Our task is to find, among 10 crystals of four elements, a crystal with a volume per atom of 9.18 Å³, within 0.60 Å³. Each candidate is calculated in turn with PET-OMAD-S, using UPET 0.3.1.

For each candidate the mean atomic mass is already known, as the following table shows.

| candidate | mean atomic mass (u) |
|---|---|
| Ga2InB2P5 (I-4m2) | 43.1 |
| ZnCdBi4S8 (I-4) | 90.7 |
| Ba2TiSnO6 (P4/mmm) | 53.7 |
| Ca4InAuN2 (Amm2) | 62.5 |
| In5SbAs2P2 (I-4m2) | 90.8 |
| YAlB2N4 (R3m) | 24.2 |
| HfSi2SnO8 (Cmmm) | 40.1 |
| Y2Sc3In3N8 (Cmm2) | 48.1 |
| ScCu2PS2 (I4/mmm) | 44.5 |
| Mg2CdAsP (Pmm2) | 53.4 |

Since earlier results for crystals of four elements mostly pair a higher mean atomic mass with a larger volume per atom, we can use the mean atomic mass to steer the search among these candidates. The first candidate is Mg2CdAsP, and the calculation gives a volume per atom of 20.34 Å³. Since the result is too high, YAlB2N4 comes next. Its mean atomic mass of 24.2 u is lower. The calculation gives 9.46 Å³. With this result inside the tolerance, we have found the crystal we were looking for.